The task: find the pressure at which MgTiO3 (P4mm) has a density of 3.517 g/cm³, to within 0.030 g/cm³. Each run is an SCAN calculation in VASP. The choice is limited to 0, 5, 10 and 15 GPa, the only settings at which runs can be made.

At 0 GPa, the first result is 3.257 g/cm³. Because pressure raises the density, a value that is too low points to 10 GPa. That run gives 3.608 g/cm³. The target lies between the results at 0 GPa and 10 GPa, so we try 5 GPa, which lies between them. It gives 3.450 g/cm³. Here the search ends without a match. The results for 5 GPa and 10 GPa bracket 3.517 g/cm³, but neither is close enough. The best available is 5 GPa, giving 3.450 g/cm³. Straight-line interpolation puts the target at about 7.1 GPa.

The table below lists all runs described above, in the order in which they were made.

```
pressure (GPa)  density (g/cm³)
0                         3.257
10                        3.608
5                         3.450
```